The search concerned Zr2HfGeO8 (P1): at which strain along [100] under uniaxial stress would its density be 6.853 g/cm³, within 0.006 g/cm³? It was carried out with PET-MAD-S 1.6 in UPET. No settings other than -1.5, -0.75, 0, +0.75 and +1.5 % could be used for the runs.

A first run was made at −1.5 %. It gave 6.968 g/cm³. So far the result had been too high. It is known that stretching a crystal usually lowers its density. The search therefore moved to −0.75 %, and this gave 6.943 g/cm³. A linear estimate from the last two runs placed the target near +1.95 %. The run was made at the nearest available setting, +1.5 %, and gave 6.852 g/cm³. Since the value was within the tolerance, the search concluded, having required three runs in all.